## Finding a crystal with a chosen volume per atom among crystals that contain gallium

The question: which of 14 crystals that contain gallium has a volume per atom of 17.410 Å³, within 0.600 Å³? The volume per atom is calculated with r2SCAN in the unnamed code, one candidate at a time. Each candidate's mean atomic mass is known in advance, as follows:

```
candidate      structure  mean atomic mass (u)
AlGa2InSbAs3          Cm                    78
Ga3InAs2N2          P3m1                    63
Mg2GaIn3O8          R-3m                    42
Ga4P3N             Pm-3m                    48
Zn3GaN4            P-43m                    40
Sr4Ga2PN            Amm2                    67
AlGa2In2N5         I-4m2                    47
AlGaInAs3         P6_3mc                    73
AlGa3As2P2            Cm                    56
GaInAg2S4            I-4                    66
Ga2CuAgTe2S2          C2                    79
GaInAg2Se4           I-4                    90
GaFe3         Cu3Au type                    59
YAl3Ga2N6             Cm                    33
```

For crystals that contain gallium, mean atomic mass and volume per atom tend to rise together. A higher mean atomic mass mostly means a larger volume per atom. This trend steers the search. We calculate AlGaInAs3 first. Its volume per atom is 24.650 Å³. Too high. The next choice is GaFe3, whose mean atomic mass is lower, at 59 u. Its result is 12.070 Å³. The linear estimate from the last two results is a mean atomic mass of about 65 u. Among the remaining candidates, GaInAg2S4 is nearest, with 66 u. The result is 23.042 Å³. Drawing a straight line through the last two results gives about 62 u for the mean atomic mass. Of those left, Ga3InAs2N2 (63 u) is nearest: 17.749 Å³. That crystal meets the target of 17.410 Å³. The search ends after four runs.